Aim: to find which of 11 crystals that contain silicon has a minimum direct gap of 1.894 eV, within 0.100 eV. The minimum direct gap is calculated with optB88-vdW in CP2K 2026.2, one candidate at a time.

Known mean atomic mass of the candidates:

| candidate | structure | mean atomic mass (u) |
|---|---|---|
| ZnAg2SiSe4 | I-4 | 78.1 |
| SnSiO4 | I4_1/a | 35.1 |
| ZrHfSi2O8 | Pmmm | 37.8 |
| SiSn | R-3m | 73.4 |
| Si2SnO6 | C2 | 30.1 |
| SiGe3SnPbN8 | Pm | 48.9 |
| SiCN2 | Pmn2_1 | 17.0 |
| Si2PbN4 | P2_1/m | 45.6 |
| HfSiO4 | Cmmm | 45.1 |
| SiGe | Pmma | 50.4 |
| Si2SnO6 | C222 | 30.1 |

For crystals that contain silicon, previous results show that the minimum direct gap is mostly smaller where the mean atomic mass is higher. The next candidate is chosen with this in mind.

First to be calculated is SiSn, with 0.388 eV.

Since the value lies below the target, SiGe3SnPbN8 is chosen for its lower mean atomic mass of 48.9 u. Its result is 0.735 eV.

The result falls short of the target. The next candidate therefore has a lower mean atomic mass: Si2SnO6 (C2) (30.1 u), which gives 3.540 eV.

Estimate (straight line through the last two results): mean atomic mass about 41.1 u. Nearest remaining: ZrHfSi2O8 (37.8 u). Result: 1.963 eV.

This is the crystal that was sought, and the search ends.